### Search among crystals that contain lanthanum for a given longitudinal speed of sound

A search is made among 11 crystals that contain lanthanum for a longitudinal speed of sound of 3.9 km/s, within 0.1 km/s. One candidate at a time is calculated, with PET-OMat-S in UPET 0.3.1.

Earlier calculations give the following values of volume per atom for the candidates.

| candidate | structure | volume per atom (Å³) |
|---|---|---|
| LaPr3Mg8 | P-4m2 | 27.7 |
| LaNi2PbS6 | Fm-3m | 19.0 |
| LaScBi2O6 | R3 | 15.9 |
| CsLaSn2S6 | P4/mmm | 25.9 |
| LaY | R-3m | 34.5 |
| LaZnFeO4 | R3m | 14.1 |
| LaEuV2O8 | I-4m2 | 15.2 |
| LaSn2Pb | P4/mmm | 28.9 |
| SrLaFe2O5 | P4/mmm | 13.6 |
| La4Al3FeO12 | Im-3m | 11.2 |
| LiLaCdP2 | Pmmm | 20.2 |

Among crystals that contain lanthanum, a larger volume per atom has mostly gone with a lower longitudinal speed of sound in earlier results. The choice is guided by this.

A first calculation, for CsLaSn2S6, gives 4.3 km/s.

To bring the result down, LaSn2Pb is calculated next, with a larger volume per atom of 28.9 Å³. It gives 3.0 km/s.

A straight line through the last two results puts the target at a volume per atom of about 26.8 Å³. Of those left, LaPr3Mg8 comes nearest (27.7 Å³) and gives 3.8 km/s.

The crystal sought has been found.